You vary the biaxial strain in the (001) plane for CsI (rock salt) until its volume per atom comes to 58.8 Å³ within 0.3 Å³. The calculations run in GPAW with PBEsol. You can run the calculation only at -3, -1.5, 0, +1.5 and +3 %.

You start at 0 % and obtain 55.8 Å³. The current value is too low. From physics we know that stretching a crystal usually gives it more volume, so +3 % is the sensible next choice. It yields 58.9 Å³. With this result the search is complete.